This part records a search among 8 crystals that contain sulfur for a net spin moment per atom of 0.13 μB, within 0.01 μB. Each candidate was calculated on its own with PBEsol in CP2K. I took the crystal structures as relaxed with PBE+D3(BJ) and did not relax them again.

Here are the candidates with their density of states near the Fermi level, as found in earlier calculations:

| candidate | DOS within 0.2 eV of the Fermi level (states/eV per atom) |
|---|---|
| VSbS4 (P3m1) | 0.5 |
| VGaSe2S2 (Pm) | 0.5 |
| TaReSeS3 (P3m1) | 0.7 |
| VWS4 (P-6m2) | 0.3 |
| VGaSe2S2 (P2/m) | 0.5 |
| TaVS4 (P-6m2) | 0.6 |
| TaFeS4 (P-6m2) | 0.9 |
| VPtSe3S (P3m1) | 0.5 |

I chose candidates using a trend from earlier results for crystals that contain sulfur. Within this group, a higher density of states near the Fermi level is mostly accompanied by a smaller net spin moment per atom. The first candidate was VPtSe3S. Its net spin moment per atom came out as 0.21 μB. The value lies above the target, so I went on to TaReSeS3, whose density of states near the Fermi level is higher (0.7 states/eV per atom). It gave 0.02 μB. From a linear estimate through the last two results, the target lies near a density of states near the Fermi level of 0.6 states/eV per atom. The closest remaining candidate is TaVS4, at 0.6 states/eV per atom. It gave 0.13 μB. The value is close enough to 0.13 μB, so this crystal is the one I wanted, found after three runs.